One at a time, 8 crystals that contain selenium are calculated with PET-MAD-S 1.6 in UPET until one reaches a longitudinal speed of sound of 4.48 km/s, within 0.04 km/s. Earlier calculations give the mean nearest-neighbour distance of each candidate:

| candidate | structure | mean nearest-neighbour distance (Å) |
|---|---|---|
| Zn6TeSe3S2 | Pm | 2.4054 |
| ZnCu2SnSe2S2 | Fmm2 | 2.3551 |
| ZnSe | zinc blende | 2.4531 |
| Zn3CdHgPbSe6 | Cm | 2.5333 |
| InCuSeS | Pm | 2.3768 |
| ZnCdSeS | P3m1 | 2.4423 |
| Sn2TeSe | P4/mmm | 3.1068 |
| Mg3CdTe3Se | Pmm2 | 2.7010 |

Among crystals that contain selenium, earlier results link a larger mean nearest-neighbour distance to a lower longitudinal speed of sound in most cases. The search uses this. Candidate one is ZnCdSeS, at 4.19 km/s. A smaller mean nearest-neighbour distance should raise the result, so ZnCu2SnSe2S2 (2.3551 Å) follows and gives 4.46 km/s. That matches the target of 4.48 km/s, so this is the crystal sought. The search ends after two runs.